Problem: which of 11 crystals of space group Pmm2 has a band gap of 3.02 eV, within 0.10 eV? We calculate the band gap one candidate at a time, with HSE06@PBE in GPAW. All crystal structures had been optimized with PBE before the calculations.

We already have the mean atomic mass for each crystal. It is shown in the table.

| candidate | mean atomic mass (u) |
|---|---|
| MgZnSeS | 50 |
| MgZn3O4 | 36 |
| AlGa3Sb2P2 | 68 |
| Na2TaNbO6 | 42 |
| MgZn3Te4 | 91 |
| Zn3HgSe2S2 | 77 |
| Ge8Te3Se3S2 | 79 |
| Al4Sb2AsP | 57 |
| BaPbAsI | 137 |
| MgZn3S4 | 44 |
| MgZn3Se4 | 67 |

Earlier results for crystals of space group Pmm2 show a trend. Those with a higher mean atomic mass mostly have a smaller band gap. We use this to guide the choice.

We start with Na2TaNbO6. The calculation gives 3.82 eV.

The result exceeds the target. The next candidate should have a higher mean atomic mass. We take Al4Sb2AsP, whose mean atomic mass is 57 u, and obtain 1.24 eV.

The result falls short of the target. The next candidate should have a lower mean atomic mass. We take MgZn3S4, whose mean atomic mass is 44 u, and obtain 3.38 eV.

From the last two points, a straight line predicts a mean atomic mass of roughly 46 u. The nearest remaining crystal is MgZnSeS, with 50 u. It yields 2.95 eV.

The tolerance is met. We have found the crystal after four runs.